At what biaxial strain in the (0001) plane does the minimum direct gap of BN (P6_3/mmc) come to 4.06 eV, within a tolerance of 0.01 eV? This is settled by calculations at the r2SCAN+rVV10 level in VASP. Calculations are, however, available only at -0.5, 0, +0.5 and +1 %, so the answer must be drawn from these settings alone.

We begin at 0 %, which gives 4.15 eV. The result lies above the target, but one run cannot indicate the direction to move. A second run at +0.5 % gives 4.10 eV. On a linear estimate, the target should be met at approximately +0.90 %. The closest setting on offer is +1 %, and there the result is 4.06 eV. With the target met to within the tolerance, nothing further is required.